The task is to find the strain along [11-20] under uniaxial stress at which the mean nearest-neighbour distance of Cu (hcp) reaches 2.5678 Å, within 0.0004 Å. Calculations with PBE in VASP 6.6.1 answer it. The search is limited to 0, +1, +2 and +3 %. Runs cannot be made at any other setting.

A first calculation at 0 % gives 2.5696 Å. The first run used the setting at one end of the range. Its value was too high. Only settings on one side remain. The next run uses +2 %. It gives 2.5644 Å.

A linear estimate from the last two runs points to about +0.7 %. The closest setting that can be used is +1 %. The result there is 2.5676 Å. That is close enough to 2.5678 Å. No further runs are needed.